The goal: among 9 crystals of two elements, find an elastic constant C33 of 409 GPa. Within 20 GPa is fine. The elastic constant C33 comes from RPBE, run in SIESTA, candidate by candidate.

Here is what earlier calculations give for the mean nearest-neighbour distance of each candidate.

```json
[
  {"candidate": "Al2O3", "structure": "R-3c", "mean nearest-neighbour distance (Å)": 1.88},
  {"candidate": "MgCd3", "structure": "P-6m2", "mean nearest-neighbour distance (Å)": 3.11},
  {"candidate": "GaP", "structure": "wurtzite", "mean nearest-neighbour distance (Å)": 2.42},
  {"candidate": "RhW", "structure": "P4/mmm", "mean nearest-neighbour distance (Å)": 2.77},
  {"candidate": "MgSi3", "structure": "P-6m2", "mean nearest-neighbour distance (Å)": 2.68},
  {"candidate": "MgPb3", "structure": "P-6m2", "mean nearest-neighbour distance (Å)": 3.38},
  {"candidate": "SiO2", "structure": "rutile", "mean nearest-neighbour distance (Å)": 1.78},
  {"candidate": "Al2Co", "structure": "CdI2 type", "mean nearest-neighbour distance (Å)": 2.49},
  {"candidate": "In2O3", "structure": "R-3c", "mean nearest-neighbour distance (Å)": 2.19}
]
```

Here is a useful trend. Among crystals of two elements, when the mean nearest-neighbour distance is larger, the elastic constant C33 is mostly lower. Earlier results show this. We follow it. First candidate: MgCd3. Result: 65 GPa. That's below the target. We go for a smaller mean nearest-neighbour distance: In2O3, with 2.19 Å. Result: 178 GPa. The value is too low, so we move to a smaller mean nearest-neighbour distance. We take SiO2 (1.78 Å) and get 664 GPa. Put a straight line through the last two results. It puts the target at a mean nearest-neighbour distance of about 2.00 Å. Of those left, Al2O3 comes closest, at 1.88 Å. It gives 453 GPa. That was four runs in total. Put the results next to the search rule and we get a window for the mean nearest-neighbour distance, from 1.88 Å to 2.19 Å. None of the untried crystals fits in that window. The nearest value we saw was for Al2O3: 453 GPa.